Selecting one of the crystals that contain titanium by its elastic constant C11

The problem is to find which of 11 crystals that contain titanium has an elastic constant C11 of 107.44 GPa, within 20.00 GPa. The elastic constant C11 is calculated with PET-MAD-S 1.6 in UPET 0.3.1, for one candidate at a time.

The formation energy of each candidate is known from earlier calculations and is listed in the following table.

| candidate | structure | formation energy (eV/atom) |
|---|---|---|
| TiVCN | P4/mmm | −1.242 |
| ScTiIr4 | F-43m | −0.637 |
| Ti3In3Ir2 | P-62m | −0.603 |
| TiAl2Cu | P3m1 | −0.063 |
| TiTaAl2 | P3m1 | −0.099 |
| TiAl5 | P-3m1 | −0.061 |
| TiW2CN2 | P-6m2 | −0.859 |
| Ti2VC3 | I4/mmm | −0.893 |
| Ti5C2N3 | R-3m | −1.656 |
| TiNb4C2N3 | R-3m | −1.056 |
| HfTiN2 | P-6m2 | −1.889 |

Among crystals that contain titanium, a higher formation energy has mostly gone together with a lower elastic constant C11 in earlier results. We use this tendency to choose among the candidates.

For HfTiN2, the first candidate, the elastic constant C11 is found to be 511.47 GPa.

Too high a value calls for a higher formation energy. The next candidate is TiTaAl2, at −0.099 eV/atom, and it yields 112.42 GPa.

The value is within the tolerance of the target, and this crystal is the one sought.